We searched 10 crystals that contain barium for a formation energy of −2.88 eV/atom within 0.10 eV/atom, running AM05 in SIESTA on one candidate at a time.

Earlier calculations had given the volume per atom for every candidate, as listed below.

| candidate | volume per atom (Å³) |
|---|---|
| BaMgHfTiO6 (F-43m) | 12.862 |
| Ba3N (P6_3/mcm) | 40.259 |
| BaYO3 (Imma) | 16.656 |
| Ba3BiN (P6_3/mmc) | 33.632 |
| BaSrH4 (P4/mmm) | 18.675 |
| Ba8Bi4NF (C2/m) | 37.801 |
| KBaI2Br (P4/mmm) | 55.154 |
| Ba2TaRuO6 (Fm-3m) | 13.152 |
| BaSrZrTiO6 (Pm) | 13.348 |
| Ba2TaAlO6 (Fm-3m) | 12.659 |

The choice was guided by earlier results for crystals that contain barium: a larger volume per atom mostly went with a higher formation energy.

1. The search began with Ba3BiN, at −1.02 eV/atom.
2. The value exceeded the target, so we moved to a smaller volume per atom and took Ba2TaAlO6 (12.659 Å³), which gave −3.11 eV/atom.
3. Following a straight line through the last two points to a volume per atom of about 14.967 Å³, we chose BaSrZrTiO6 (13.348 Å³). The result was −3.33 eV/atom.
4. BaSrZrTiO6 did not follow the rule of thumb, and its result moved away from the target. The volume per atom was clearly not all that mattered, and we kept going. Since the result was too low, we chose BaSrH4, with a larger volume per atom of 18.675 Å³. It gave −0.58 eV/atom.
5. The result was above the target, so BaYO3 came next, at a smaller volume per atom of 16.656 Å³. It gave −2.84 eV/atom.

It met the target of −2.88 eV/atom, so no further crystals were examined.